Which of 17 crystals that contain magnesium had a band gap of 4.86 eV, within 0.20 eV? To find out, we calculated the band gap of one candidate at a time, using r2SCAN in GPAW. Earlier calculations had given us the mean nearest-neighbour distance for each candidate. The table below lists them.

| candidate | structure | mean nearest-neighbour distance (Å) |
|---|---|---|
| Mg2Pb | CdI2 type | 3.1717 |
| Mg4SiGeO8 | P3m1 | 1.8087 |
| MgGaAu2 | P6_3/mmc | 2.7139 |
| MgZnPI | P3m1 | 2.4491 |
| MgO | CsCl type | 2.2749 |
| MgHg2Te2Se | P3m1 | 2.7184 |
| MgBe4Au3 | R3 | 2.4238 |
| MgCd2TeO6 | Fm-3m | 2.0628 |
| Mg3SnTe2Se2 | Pmmm | 2.8751 |
| Mg4SiGe | P4/nmm | 2.7506 |
| Mg2GaAgSe4 | Pmn2_1 | 2.4824 |
| Sr2MgWO6 | P4/mcc | 2.0636 |
| MgCdB4H16 | Cmm2 | 1.2911 |
| Ba2MgMoO6 | Fm-3m | 2.1359 |
| MgGeN2 | P3m1 | 1.8764 |
| MgHF | P4/nmm | 2.0986 |
| MgF2 | fluorite | 2.1318 |

Among crystals that contain magnesium, a larger mean nearest-neighbour distance had mostly gone together with a smaller band gap in earlier results. This pattern helped us decide which candidate to try.

1. The search started with MgZnPI. The calculation gave 1.29 eV.
2. Since the value was too low, the next candidate needed a smaller mean nearest-neighbour distance. We took Mg4SiGeO8 (1.8087 Å), which gave 4.82 eV.

Since this matched the target of 4.86 eV closely enough, we had found the crystal we wanted.